**Progress report: share of K replaced by Na and the refractive index at 589 nm of KHS (Pmc2_1)**

I am looking for the share of K replaced by Na at which the refractive index at 589 nm of KHS (Pmc2_1) comes to 1.489 (within 0.005), using PBEsol (shifted to the DD-r2SCANH gap) in VASP. Runs are possible only at 0, 25, 75 and 100 %, so the answer has to come from these settings.

At 25 % I get 1.514. The result lies above the target. To find out which way to go, I added a run at 0 %, with a result of 1.486. This is within the tolerance, so I stopped the search after two runs.